**Locating a chosen band gap among crystals that contain zinc**

Which of 14 crystals that contain zinc reaches a band gap of 3.489 eV, within 0.100 eV? We answer by computing candidates in turn with LDA in Quantum ESPRESSO 7.5. Before computing these properties, we relaxed each structure with r2SCAN.

For guidance, the known mean atomic mass of each candidate appears below.

\begin{tabular}{lrr}
\hline
candidate & structure & mean atomic mass (u) \\
\hline
ScZn4AlO7 & P6\_3/mmc & 34 \\
ZnCo6P4 & P-6m2 & 49 \\
ZnSiN2 & Pna2\_1 & 30 \\
Mg2Zn2SeS3 & Pmm2 & 44 \\
Zn2CdSe2S & Imm2 & 72 \\
V2Zn3O8 & Cmce & 33 \\
Zn2HgS3 & R3m & 71 \\
ScZn3InO6 & R3m & 41 \\
ZnAu2GeSe2S2 & Fmm2 & 94 \\
ZnTe & R3m & 96 \\
ZnAl2SnN4 & Pm & 37 \\
ZnGa2GeO6 & P4/mmm & 37 \\
MgZn3O4 & Pmc2\_1 & 36 \\
ZnSe & wurtzite & 72 \\
\hline
\end{tabular}

The choice of candidates follows a trend in earlier results for crystals that contain zinc. There, a higher mean atomic mass mostly comes with a smaller band gap. We compute ZnAl2SnN4 first and obtain 0.861 eV. The value lies below the target, so we move to a lower mean atomic mass. ZnSiN2 has 30 u and gives 3.427 eV. This crystal is therefore the one sought, and the search ends.